# Crystals of the NiAs type selected by their net spin moment per atom

We ask which of 15 crystals of the NiAs type has a net spin moment per atom of 1.74 μB, within 0.06 μB. The net spin moment per atom is calculated with PBE in VASP, one candidate at a time. Earlier calculations give the mean nearest-neighbour distance of each candidate, as listed in the following table.

| candidate | mean nearest-neighbour distance (Å) |
|---|---|
| FeN | 2.013 |
| CrSe | 2.660 |
| MnBi | 2.875 |
| FeSb | 2.570 |
| FeSi | 2.362 |
| TiCu | 2.479 |
| CrPb | 2.890 |
| CoIr | 2.602 |
| CoRh | 2.602 |
| CrSb | 2.742 |
| ZnCo | 2.572 |
| CoCu | 2.494 |
| MnPd | 2.706 |
| FeAs | 2.438 |
| NiPd | 2.633 |

Earlier results give a useful pointer here: among crystals of the NiAs type, those with a larger mean nearest-neighbour distance tend, in most cases, to have a larger net spin moment per atom as well.

1. The search starts with CoIr, whose net spin moment per atom is found to be 0.86 μB.
2. That falls short of the target, which points to a larger mean nearest-neighbour distance. The next candidate is CrPb (2.890 Å), and it yields 1.73 μB.

The search thus ends with this crystal, which matches the target of 1.74 μB within the tolerance. In total it took two runs.